The question here is at which share of Sb replaced by As the volume per atom of Sb (R-3m) reaches 28.51 Å³, to within 0.50 Å³. We answer it with PBE calculations in CP2K 2026.2. Only the settings 0, 37.5, 62.5, 75 and 100 % are available for runs.

Starting at 100 %, the result is 22.61 Å³. The first run used the setting at one end of the range, and its value came out too low. That leaves only the settings on one side, so 62.5 % is tried next. It gives 26.14 Å³. From a straight line through the last two runs, the target should lie near 37 %. A run at 37.5 %, the nearest setting on offer, gives 28.69 Å³. That is within the tolerance, and the search is complete.

The table below lists every run described above, in the order they were carried out.

| share replaced (%) | volume per atom (Å³) |
|---|---|
| 100 | 22.61 |
| 62.5 | 26.14 |
| 37.5 | 28.69 |